Adjusting the biaxial strain in the (001) plane to give Fe (I4/mmm) a chosen density of states near the Fermi level

Here I looked for the biaxial strain in the (001) plane that gives Fe (I4/mmm) a density of states near the Fermi level of 1.31 states/eV per atom, allowing a deviation of 0.01 states/eV per atom. All runs used PBE in FLEUR. Keep in mind that we can only run the calculations at -1, 0, +1 and +2 %, so the answer has to be one of those settings.

Starting at 0 %, the value is 1.25 states/eV per atom.

Since the result falls short and one run says nothing about the direction, the next step is simply a test at +1 %. That gives 1.32 states/eV per atom.

That is close enough to 1.31 states/eV per atom, so no further runs were needed.